The aim is to find the biaxial strain in the (001) plane at which SnCl4 (P2/c) has a volume per atom of 26.58 Å³, to within 0.05 Å³. Each trial setting is calculated with r2SCAN+D3(BJ) using VASP 6.6.1. Runs are available at 0, +0.8, +1.6 and +2.4 % and at no other settings.

We begin at +1.6 % and obtain 27.23 Å³.

The value obtained so far is too high. Since stretching a crystal usually gives it more volume, the next run uses +0.8 %, which gives 26.89 Å³.

Fitting a straight line through the last two runs, we expect the target near +0.07 %. The closest setting available is 0 %, and there the result is 26.56 Å³.

That is within the tolerance, and the search stops here, after three runs in total.